## Which of the crystals of space group Cmmm has the bulk modulus we want

Among 11 crystals of space group Cmmm, I searched for one with a bulk modulus of 97.51 GPa, within 7.00 GPa. The calculations used MACE-MPA-0 in MACE, one candidate per run. Earlier calculations give the volume per atom of each candidate. Here they are:

| candidate | volume per atom (Å³) |
|---|---|
| Ta5CrC6 | 10.8 |
| LaGa2Pd | 21.7 |
| ZnGe3O4 | 12.9 |
| ZrW | 18.8 |
| RhIrO4 | 11.0 |
| TiMo | 16.0 |
| Hf3TiGe4 | 19.1 |
| HfTiS4 | 21.1 |
| IrRuO4 | 11.0 |
| MnCrO4 | 9.9 |
| Al4CoIr | 16.0 |

For crystals of space group Cmmm, earlier results link the two properties in opposite directions. Those with a larger volume per atom mostly have a lower bulk modulus. I picked candidates on that basis.

The search began with Ta5CrC6. That gives 351.74 GPa.

The value is too high. Next came LaGa2Pd, with a larger volume per atom of 21.7 Å³. That gives 70.84 GPa.

A straight line through the last two points suggests a volume per atom of about 20.7 Å³. So I took HfTiS4, at 21.1 Å³, the closest remaining match. That gives 83.43 GPa.

That is too low. So the next candidate has a smaller volume per atom: Hf3TiGe4, at 19.1 Å³. It gives 100.00 GPa.

This is the one. The search among the crystals stops here.